Task: find which of 10 films with (0001) faces has a work function of 4.451 eV, within 0.050 eV. The work function is calculated for one candidate at a time, with LDA in VASP. Mean nearest-neighbour distance for each candidate, known from earlier calculations:

| candidate | crystal structure | film | mean nearest-neighbour distance (Å) |
|---|---|---|---|
| Hf(0001) | P6/mmm | 10.1 Å | 2.8181 |
| Ti(0001) | hcp | 6.9 Å | 2.7312 |
| Fe3Ge(0001) | P6_3/mmc | 6.1 Å | 2.4369 |
| MoSi2(0001) | P6_222 | 6.6 Å | 2.5010 |
| TaSi(0001) | P6_3/mmc | 4.9 Å | 2.4989 |
| LaLu2Sc(0001) | – | 8 Å, Lu at the surface | 3.2272 |
| Mg3Sn(0001) | P6_3/mmc | 10.3 Å | 3.0576 |
| Mg3In3Sn2(0001) | – | 10 Å, In at the surface | 3.0485 |
| AlIn2Ni2(0001) | – | 10 Å, Al at the surface | 2.4871 |
| In3Ni2(0001) | P-3m1 | 15.7 Å | 2.5976 |

For films with (0001) faces, earlier results show a trend: those with a larger mean nearest-neighbour distance mostly have a smaller work function. The search uses this.

Fe3Ge(0001) is calculated first and gives 5.138 eV.

Above target. Next candidate: Hf(0001), whose mean nearest-neighbour distance is larger at 2.8181 Å. Result: 3.469 eV.

By a straight line through the last two results, the target lies near 2.5938 Å in mean nearest-neighbour distance. In3Ni2(0001) is closest at 2.5976 Å. It gives 4.494 eV.

That matches the target of 4.451 eV. This is the crystal sought.